Calculations with PBE, performed in VASP, were used to establish at which pressure the density of Ti6GaBSb (P-6) came to 5.789 g/cm³ within a tolerance of 0.030 g/cm³. Only the settings 0, 4, 8, 12 and 16 GPa were accessible to the calculations.

Starting at 0 GPa, the calculation gave a value of 5.610 g/cm³. The current value was too low, and because pressure raises the density, the search turned to the side this implied. At 8 GPa the result was 5.932 g/cm³. A linear estimate from the last two runs placed the target near 4.4 GPa. The run was made at the closest available setting, 4 GPa, and gave 5.779 g/cm³. The value was within the tolerance, so the search concluded after three runs.